Searching crystals of space group C2/m that contain nitrogen for a wanted bulk modulus

Using PET-MAD-S 1.6+D3(BJ) in UPET 0.3.1, we calculate the bulk modulus of 9 crystals of space group C2/m that contain nitrogen one by one until we find a bulk modulus of 190 GPa within 2 GPa.

Before starting, it helps to collect what earlier calculations tell us about the formation energy of each candidate:

\begin{tabular}{lr}
\hline
candidate & formation energy (eV/atom) \\
\hline
Y2Sc2InN5 & -1.7250 \\
Sc5InN6 & -1.9240 \\
YSc2Al2N5 & -1.8025 \\
Y6ScAlN8 & -1.9214 \\
Sc5AlN6 & -2.1387 \\
YSc5N6 & -2.2371 \\
Sc5GaN6 & -1.9548 \\
Sr2TaInN4 & -0.9712 \\
Y2Sc5N7 & -2.1963 \\
\hline
\end{tabular}

Among crystals of space group C2/m that contain nitrogen, a higher formation energy has so far mostly gone with a lower bulk modulus. This guides the choice of the next candidate.

The first candidate is Y2Sc5N7, and its bulk modulus comes out as 178 GPa.

The result is below target, so YSc5N6, with a lower formation energy of -2.2371 eV/atom, is next. It gives 190 GPa.

That makes it the crystal we set out to find.